For LaHg2 (P6/mmm), the maximum zone-centre phonon frequency without LO shift is to be brought to 138 cm⁻¹, within 1 cm⁻¹, by varying the biaxial strain in the (0001) plane. Calculations with PBEsol in CP2K 2026.2 supply the values. Only the settings -3, -2, -1 and 0 % can be computed.

The first run, at 0 %, gives 118 cm⁻¹. A value too low at the extreme setting leaves settings on one side only. Of these, −1 % comes next. Its result is 125 cm⁻¹.

A straight line through the last two runs reaches the target at about −2.9 %. The nearest available setting is −3 %, which gives 138 cm⁻¹. This meets the tolerance. The search is complete.